## Setting strain along [11-20] under uniaxial stress so that SrTi2B2O7 (R32) has the wanted volume per atom

The aim is to find the strain along [11-20] under uniaxial stress at which SrTi2B2O7 (R32) has a volume per atom of 15.568 Å³, to within 0.006 Å³. The runs use PBEsol in VASP. Only the settings -1.5, 0, +1.5 and +3 % are available, so the search is limited to these values.

Run one is at 0 %. It gives 15.623 Å³.

The current value is too high. From physics, stretching a crystal usually gives it more volume. That points us to -1.5 %, and the run gives 15.569 Å³. This is within the tolerance, so the search ends here.